## The elastic constant C11 of crystals of space group R3m that contain phosphorus and the search for a target value

The question is which of 9 crystals of space group R3m that contain phosphorus reaches an elastic constant C11 of 79.9 GPa, with a tolerance of 3.0 GPa. PBE+D3(BJ) calculations in CP2K test one candidate at a time. Earlier calculations give the formation energy of each candidate, as listed below.

| candidate | formation energy (eV/atom) |
|---|---|
| Al2AsP | −0.523 |
| CdSnSbP | 0.016 |
| GePbP2 | 0.160 |
| Al5As3P2 | −0.495 |
| GeSnP2 | 0.091 |
| CdSnBiP | 0.052 |
| CdSnAsP | −0.018 |
| Cd2PCl | −0.393 |
| GaAlP2 | −0.525 |

Within crystals of space group R3m that contain phosphorus, formation energy and elastic constant C11 mostly move in opposite directions in earlier results, with a higher formation energy giving a lower elastic constant C11. This guides which candidate comes next.

The first calculation, for CdSnSbP, gives 84.0 GPa. Too high, so the search moves to a higher formation energy. CdSnBiP, at 0.052 eV/atom, gives 77.1 GPa. Its result matches the target of 79.9 GPa within the tolerance, and the search stops after two runs.